The aim was to identify which of 15 crystals of space group Cm that contain sulfur had a bulk modulus of 40.91 GPa within 0.80 GPa. Candidates were calculated one after the other with rVV10 in the unnamed plane-wave code. For each candidate, the volume per atom had been obtained in earlier calculations. These values are shown below.

| candidate | volume per atom (Å³) |
|---|---|
| Ti3TeS5 | 21.203 |
| W4Te3S5 | 21.654 |
| Ga4Te2SeS | 27.856 |
| PtSeS | 20.479 |
| Ga4TeSe2S | 26.304 |
| Ga2SeS | 24.011 |
| ZrHf2Se4S2 | 24.926 |
| Hg3BiSbS2Cl8 | 27.232 |
| TiSn2TeSeS4 | 25.226 |
| HfSeS | 24.327 |
| Ga4SeS3 | 23.171 |
| Ga4Se3S | 24.809 |
| SnSeS | 25.335 |
| BiSb2AsS6 | 25.308 |
| ZrSeS | 24.640 |

Previous results on crystals of space group Cm that contain sulfur showed the volume per atom and the bulk modulus mostly moving in opposite directions, those with a larger volume per atom having a lower bulk modulus. This guided the search.

The first candidate was PtSeS, with a calculated bulk modulus of 52.52 GPa. Since the value exceeded the target, the next candidate was chosen with a larger volume per atom. The calculation for Ga2SeS (24.011 Å³) yielded 32.99 GPa. From a straight line through the two latest results, the target was expected near a volume per atom of 22.579 Å³. We therefore calculated Ga4SeS3, with 23.171 Å³, and obtained 34.04 GPa. Since the value fell short of the target, the next candidate was chosen with a smaller volume per atom. The calculation for Ti3TeS5 (21.203 Å³) yielded 40.67 GPa. This crystal was accordingly the one sought, and no further candidates were examined after four runs.